### Finding the strain along [001] under uniaxial stress that gives WMoTe4 (C2/m) a chosen minimum direct gap

We want the minimum direct gap of WMoTe4 (C2/m) at 1.051 eV, within 0.001 eV. Calculations with PBE in CP2K tell us which strain along [001] under uniaxial stress achieves this. rev-vdW-DF2 supplies the relaxed structures on which these calculations rest. Here the calculation accepts only a few settings, namely -1.6, -0.8, 0, +0.8 and +1.6 %.

The first run, at +0.8 %, gives 1.023 eV. Too low. With only one run we lack a direction, so we calculate at -0.8 % and find 1.054 eV. Between -0.8 % and +0.8 % the value crosses the target, so 0 % comes next. It yields 1.051 eV. We are now within the tolerance, so no further run is needed. The search takes three runs in total.